At what biaxial strain in the (001) plane does YScTa2O8 (P2) reach a minimum direct gap of 4.326 eV, within 0.003 eV? Calculations with PBE in Quantum ESPRESSO 7.5 can answer that, as follows. For the structures themselves, a relaxation with PBEsol was done first, and these calculations start from it. Only the following settings can be run: -1.6, -0.8, 0, +0.8 and +1.6 %.

I started at 0 %, which gives 4.294 eV. The value is below the target. With only one point the direction is unknown, so I tried −0.8 % next, which gives 4.316 eV. The change was in the right direction, only too small. Continuing to −1.6 % gives 4.324 eV. That counts as a match for the target, and the search is finished after three runs.